### Search for a target minimum optical phonon frequency among crystals that contain aluminium

The search looks among 10 crystals that contain aluminium for one with a minimum optical phonon frequency of 88.6 cm⁻¹, within 3.0 cm⁻¹. Candidates are calculated one by one with PBE in VASP. The table lists the bulk modulus of each candidate from earlier calculations.

```
candidate    structure  bulk modulus (GPa)
AlBP2            P-4m2               109.9
YAl3N4            Cmmm               209.0
Ti2Al3            R-3m                94.6
AlGaCoRu          P4mm               188.7
CaLiAlP2          Pmmm                40.2
TaAlRu2         P4/mmm               229.4
GaAlAs2          P-4m2                64.1
Al2GaIn2As5        R3m                56.4
Sc4AlN5           R-3m               205.8
TaNb2AlW4       P4/mmm               220.2
```

Earlier data on crystals that contain aluminium show that the minimum optical phonon frequency is mostly higher where the bulk modulus is higher. This holds for crystals that contain aluminium and directs the search.

AlGaCoRu comes first and gives a minimum optical phonon frequency of 155.3 cm⁻¹. The result exceeds the target. Al2GaIn2As5, whose bulk modulus is lower at 56.4 GPa, follows and gives 34.8 cm⁻¹. A linear estimate from the last two results gives a bulk modulus of about 115.5 GPa. Of the remaining candidates, AlBP2 (109.9 GPa) is closest. It yields 190.0 cm⁻¹. By a straight line through the two latest results, the target lies near a bulk modulus of 74.9 GPa. The nearest remaining candidate is GaAlAs2, with 64.1 GPa, which gives 86.3 cm⁻¹. This is the crystal sought. The search took four runs.